Which share of Te replaced by Se brings the lattice parameter a of Te (P3_121) to 4.1913 Å, within 0.0010 Å, was established by successive PBE+D3(BJ) calculations with VASP. Calculations are available only at 0, 33.3, 50, 91.7 and 100 %, so the search is confined to these settings.

The search begins at 33.3 %, where the value is 4.1951 Å. To learn how the value responds, a second run at 50 % follows the first, too high, result. It gives 4.1917 Å. That result falls within the tolerance, which brought the search to an end.